### Screening crystals of space group F-43m that contain palladium for a target density

I looked for a density of 6.206 g/cm³, within 0.200 g/cm³, among 13 crystals of space group F-43m that contain palladium. Each candidate was calculated in turn, using MACE-MPA-0 in MACE. The mean atomic mass is already known for every candidate. Here it is:

```
candidate  mean atomic mass (u)
CuAgPdSn                     99
Li2InPd                      59
ScZnAlPd                     61
NiCuPdSn                     87
Mn2PdPt                     103
AgPd2Sn                     110
Li2AlPd                      37
TiPd5                        97
TaPd5                       119
LiInAgPd                     84
YZnAlPd                      72
Mg2InPd                      67
InAgPdRe                    129
```

I chose by mean atomic mass. In earlier results for crystals of space group F-43m that contain palladium, crystals with a higher mean atomic mass mostly have a higher density. I started with TaPd5, which gave 12.104 g/cm³. Too high. Next was ScZnAlPd, with a lower mean atomic mass of 61 u. The result was 6.202 g/cm³. This one fits, so I stopped here.